Which of 11 crystals of space group R-3c that contain oxygen has an effective electron mass of 1.1 mₑ, within 0.1 mₑ? We calculated the effective electron mass with PBEsol in Quantum ESPRESSO, one candidate at a time.

Earlier calculations provide the band gap for all candidates, as summarised below.

| candidate | band gap (eV) |
|---|---|
| LaScO3 | 4.1 |
| MgSiO3 | 3.7 |
| Cs6Br4O | 2.1 |
| Sc2O3 | 4.2 |
| YAlO3 | 5.1 |
| Ga2O3 | 2.7 |
| LaGaO3 | 3.7 |
| Cs6Cl4O | 2.3 |
| ScBO3 | 4.3 |
| Cs6I4O | 2.1 |
| TaCuO3 | 0.8 |

Earlier results establish a tendency within crystals of space group R-3c that contain oxygen: those with a larger band gap mostly have a larger effective electron mass. The candidates were chosen with this in mind.

For TaCuO3, the first candidate, the calculation yields 0.6 mₑ.

Since the result is too low, Cs6Br4O, whose band gap is larger at 2.1 eV, was calculated next, giving 0.4 mₑ.

The outcome for Cs6Br4O does not follow the rule of thumb, suggesting that the band gap accounts for only part of the variation. As the result falls short of the target, we turned to a crystal with a larger band gap, namely LaScO3 (4.1 eV), which yields 1.1 mₑ.

This agrees with the target of 1.1 mₑ within the tolerance, so this crystal is the one sought, identified after three runs.